We are looking for a crystal among 10 crystals of space group P-3m1 whose mean nearest-neighbour distance is 2.2219 Å to within 0.0300 Å. The mean nearest-neighbour distance is calculated for one candidate after another, using PBE in VASP.

Here are the candidates with their mean atomic mass, which is known in advance.

<table>
<tr><th>candidate</th><th>mean atomic mass (u)</th></tr>
<tr><td>YScV2O6</td><td>33</td></tr>
<tr><td>ZrCrN2</td><td>43</td></tr>
<tr><td>Mn3Cu3Sn2</td><td>74</td></tr>
<tr><td>ScGaCu2O4</td><td>38</td></tr>
<tr><td>ZrHf2CN2</td><td>81</td></tr>
<tr><td>Al2GaBr9</td><td>70</td></tr>
<tr><td>NaLiGe4O6</td><td>35</td></tr>
<tr><td>Zr2HfO6</td><td>51</td></tr>
<tr><td>Nb2Mn</td><td>80</td></tr>
<tr><td>Na2FeCoO4</td><td>28</td></tr>
</table>

For crystals of space group P-3m1, earlier results show that the mean atomic mass and the mean nearest-neighbour distance mostly rise together, so that a higher mean atomic mass goes with a larger mean nearest-neighbour distance. We used this trend to pick the next candidate.

First we calculate Na2FeCoO4, which gives 2.1008 Å. Since we are below the target, we look for a higher mean atomic mass. For ScGaCu2O4 it is 38 u, and the result is 1.9114 Å. With ScGaCu2O4, the value went the wrong way, contrary to what the rule of thumb suggests. Evidently the mean atomic mass alone does not decide the outcome. We carry on. We need to bring the value up, so the next crystal should have a higher mean atomic mass. We pick Al2GaBr9 (70 u) and get 2.5399 Å. From a linear estimate based on the last two results, a mean atomic mass of about 54 u should reach the target. The best match left is Zr2HfO6, at 51 u, which gives 2.2019 Å. The calculation for Zr2HfO6 gives 2.2019 Å, which meets the target. We needed four runs in all.